Matching a wanted minimum direct gap within a set of crystals that contain aluminium

The target is a minimum direct gap of 1.18 eV, within 0.10 eV, and the candidates are 11 crystals that contain aluminium. Calculations with AM05 in ABINIT 10.8.3 are run for one of them at a time. The structures used here were not relaxed with the same method. They had been relaxed earlier with r2SCAN.

The following table shows the mean atomic mass, which is known for every candidate.

| candidate | structure | mean atomic mass (u) |
|---|---|---|
| LuAlO3 | Imma | 50.0 |
| AlInAsP | R3m | 61.9 |
| Al3AsP2 | I-4m2 | 36.3 |
| Al2Ga3InP6 | P3m1 | 47.0 |
| AlPO4 | P6_422 | 20.3 |
| AlGaAsP | R3m | 50.7 |
| Al3InN4 | Cm | 31.5 |
| Al2Ga3As5 | I-4m2 | 63.8 |
| Al2In3As3P2 | R3m | 68.5 |
| Lu2NbAlO7 | Cm | 52.9 |
| Sr2TaAlO6 | P4/mmm | 47.9 |

We are guided by earlier results for crystals that contain aluminium, in which those with a higher mean atomic mass mostly show a smaller minimum direct gap.

The first candidate is Lu2NbAlO7, and its minimum direct gap comes out as 4.15 eV.

Since the value is too high, we pick a candidate with a higher mean atomic mass. That is Al2In3As3P2, at 68.5 u, which yields 0.58 eV.

If we draw a straight line through the last two results, the target falls at a mean atomic mass of roughly 65.9 u. The closest candidate left is Al2Ga3As5, at 63.8 u, which yields 0.96 eV.

The straight line through the two most recent results meets the target at a mean atomic mass near 61.1 u. So AlInAsP is next, at 61.9 u, and it gives 1.17 eV.

That matches the target of 1.18 eV, so this crystal is the one sought.